The task is to find a crystal with a minimum direct gap of 0.54 eV, within 0.09 eV, among 10 crystals of two elements. The minimum direct gap of each candidate is computed separately with rVV10 in Quantum ESPRESSO. Structural relaxation was carried out separately, with r2SCAN, prior to these calculations.

The mean atomic mass is already known for each candidate:

| candidate | structure | mean atomic mass (u) |
|---|---|---|
| KN3 | R-3m | 20 |
| CaSe | rock salt | 60 |
| ZnS | P6_3mc | 49 |
| SiO2 | P3_221 | 20 |
| YCl3 | P6_3/m | 49 |
| LiN3 | R-3m | 12 |
| NaN3 | R-3m | 16 |
| RbN3 | R-3m | 32 |
| In3Ru | P4_2/mnm | 111 |
| ZnS | wurtzite | 49 |

The choice is guided by a trend seen in earlier results for crystals of two elements: a higher mean atomic mass mostly comes with a smaller minimum direct gap.

The first candidate is CaSe. Its minimum direct gap comes out as 2.94 eV. This result is too high. A crystal with a higher mean atomic mass is tried next. That is In3Ru, with a mean atomic mass of 111 u. It gives 0.57 eV. The result for In3Ru, 0.57 eV, satisfies the condition. The search ends after two runs.